The aim is to find the biaxial strain in the (010) plane at which the volume per atom of WPb3BrClO5 (Cmcm) equals 19.718 Å³ to within 0.020 Å³. Calculations were performed with PET-OMat-S in UPET. Within this data set, the setting takes the values -3, -2, -1 and 0 % only.

A first run was made at 0 %. It gives 19.912 Å³. It is known that stretching a crystal usually gives it more volume. As the value so far is too high, the next run used -1 % and yielded 19.770 Å³. The value approached the target but did not reach it. The next run, at -3 %, yields 19.607 Å³. A straight line through the last two runs reaches the target at about -1.6 %. The nearest available setting is -2 %, which gives 19.670 Å³. The results at the neighbouring settings -2 % and -1 % enclose the target of 19.718 Å³, and both miss it by more than the tolerance. The closest value, 19.670 Å³, belongs to -2 %. Linear interpolation places the target near -1.5 %.